At which share of O replaced by N does the lattice parameter b of MgZn2O3 (Cmc2_1) come to 17.15 Å, within 0.01 Å? We answer this with PET-OMat-S calculations in UPET 0.3.1. The available settings are 0, 4.17, 8.33 and 16.67 %. No others can be used.

At 4.17 %, the first run yields 17.11 Å. The value is too low. With one run, the direction is unclear. We add a run at 8.33 %, with result 17.14 Å. This is close enough. The search is complete after two runs.